**The basal-plane product of resistivity and mean free path of CoPtO2 (R-3m) as a function of pressure**

We determine the pressure at which the basal-plane product of resistivity and mean free path of CoPtO2 (R-3m) reaches 13.21 ×10⁻¹⁶ Ω m², within 0.03 ×10⁻¹⁶ Ω m², using PBEsol calculations in VASP 6.6.1. Calculations are available only at 0, 1.5, 3, 4.5 and 6 GPa.

At 0 GPa, the first calculation yields 13.30 ×10⁻¹⁶ Ω m².

At the extreme setting the first result was too high, which leaves settings on one side only. The next run, at 1.5 GPa, gave 13.21 ×10⁻¹⁶ Ω m².

The result meets the target of 13.21 ×10⁻¹⁶ Ω m² within the tolerance, ending the search after two runs.